For Zr3TiSe2O6 (Pm), runs with PBE in VASP 6.6.1 search for the pressure that brings the volume per atom to 14.5 Å³, within 0.1 Å³. At settings other than 0, 3, 6 and 12 GPa, no runs can be done.

At 0 GPa, the first run gives 15.5 Å³.

Next is 6 GPa, chosen because pressure lowers the volume per atom and the value so far is too high. It gives 14.5 Å³. This falls within the tolerance, so the search for 14.5 Å³ ends with two runs.